## GaInN2 (P3m1): finding the strain along [0001] under uniaxial stress that gives a wanted minimum direct gap

The question is which strain along [0001] under uniaxial stress gives GaInN2 (P3m1) a minimum direct gap of 0.35 eV, within 0.01 eV. It was answered by calculations with PBE+D3(BJ) in PySCF 2.15.1. Be aware that the structures were not relaxed with the same method. The relaxation was done earlier with PBEsol. Calculations are available only at the following settings: -1, -0.5, 0, +0.5 and +1 %.

The search begins at 0 %, which gives 0.29 eV. The value is below the target. With only one point the direction is not yet known, so we tried +0.5 % next and got 0.25 eV. The last step went the wrong way, so the next run is at -0.5 %, on the other side. It gives 0.32 eV. A straight-line estimate through the last two runs lands at about -0.93 %. Since -1 % is the nearest available setting, that was run next, giving 0.35 eV. That is close enough to the target of 0.35 eV, and the search ends.